# Biaxial strain in the (010) plane as a handle on the density of InNi2Bi (Pmn2_1)

In this exercise, the biaxial strain in the (010) plane is varied until the density of InNi2Bi (Pmn2_1) lies within 0.010 g/cm³ of 10.200 g/cm³. The density is calculated with PBE in VASP. The settings that can be run are 0, +1.5, +3 and +4.5 %, and nothing in between.

The search begins at 0 %, which gives 10.237 g/cm³. So far the result is too high, and it is known that stretching a crystal usually lowers its density. The search therefore continues with +3 % and obtains 10.074 g/cm³. The target lies between the results at 0 % and +3 %, so the next run is at +1.5 %, between the two. It gives 10.169 g/cm³. Since 10.200 g/cm³ lies between the results for the adjacent settings 0 % and +1.5 %, and neither is within the tolerance, no available setting fits. The best we can report is +1.5 %, giving 10.169 g/cm³. Linear interpolation between the two suggests about +0.8 %.